Finding the pressure that gives SnPb2Se3 (P-3m1) a chosen lattice parameter a

The question is what pressure brings the lattice parameter a of SnPb2Se3 (P-3m1) to 4.260 Å, give or take 0.005 Å. It is settled by MACE-MPA-0 calculations in MACE. Calculations are limited to 0, 1, 2, 3 and 4 GPa.

The first run, at 0 GPa, gives 4.365 Å. So far the result is too high. It is known that pressure usually shortens the lattice parameters. The search therefore moves to 1 GPa, which gives 4.335 Å. Right direction, too short a step. At 2 GPa, further on, the value is 4.308 Å. On a linear estimate the target lies at about 3.8 GPa. The nearest setting that can be used is 4 GPa. It gives 4.262 Å. That meets the target of 4.260 Å within the tolerance, so no further runs are needed.